**Search of crystals of space group Cm for a target volume per atom**

Objective: identify which of 12 crystals of space group Cm has a volume per atom of 16.593 Å³, within 0.700 Å³. The volume per atom is calculated with PBE in VASP 6.6.1, one candidate at a time. The candidates and their known mean atomic mass values are as follows.

```
candidate,mean atomic mass (u)
Al2Ga4As3P3,54.2
Nb4AsP3,67.4
Na2Bi2TeS3,86.0
WSiGe,94.9
Mg2Hg2TeSe3,101.8
Mg2CdO3,34.8
Si9Ge,32.5
Al3SbAsP,51.4
YZrHfTi,101.6
ZrHfSi8C10,30.7
YAlIn2N4,50.2
Zn2CdTe3,104.3
```

Within crystals of space group Cm, earlier results link a higher mean atomic mass to a larger volume per atom in most cases. The selection relies on this.

1. Candidate 1: Mg2Hg2TeSe3. Result: 30.361 Å³.
2. Since the value exceeds the target, Mg2CdO3 is chosen next for its lower mean atomic mass of 34.8 u. Result: 13.646 Å³.
3. By a linear estimate from the last two results, the target lies at a mean atomic mass near 46.6 u. YAlIn2N4, at 50.2 u, is the closest remaining candidate and gives 15.092 Å³.
4. From a straight line through the two latest results, the target corresponds to a mean atomic mass of about 66.2 u. The next candidate is Nb4AsP3, at 67.4 u, with a result of 16.386 Å³.

This crystal satisfies the requirement, so no further candidates are checked. Total: four runs.